We look for the biaxial strain in its plane at which GeAsSe (single layer) has a band gap of 2.492 eV, within 0.020 eV. All runs use HSE06+D3(BJ) in VASP. All calculations use structures relaxed with PBEsol. Calculations can be run at 0, +1, +2 and +3 % and at no other settings.

Run 1 at 0 % gives 2.802 eV. Since the first run, at an extreme setting, came out too high, settings on only one side are left. Next: +2 %, giving 2.619 eV. A linear estimate from the last two runs puts the target near +3.4 %. We run at +3 %, the closest available setting, and get 2.497 eV. The target, 2.492 eV, is met within tolerance. Search complete.